The aim was to find the strain along [0001] under uniaxial stress that brings the mean nearest-neighbour distance of HfN (NiAs type) to 2.2685 Å, within 0.0009 Å. I calculated it with r2SCAN in VASP. I can only run the calculation at the following settings: -1.6, -0.8, 0, +0.8 and +1.6 %.

The first run, at 0 %, gives 2.2593 Å.

So far the value is too low. Since stretching a crystal usually moves its atoms apart, I moved to +1.6 %, which gives 2.2684 Å.

With 2.2684 Å at +1.6 %, the target is met after two runs.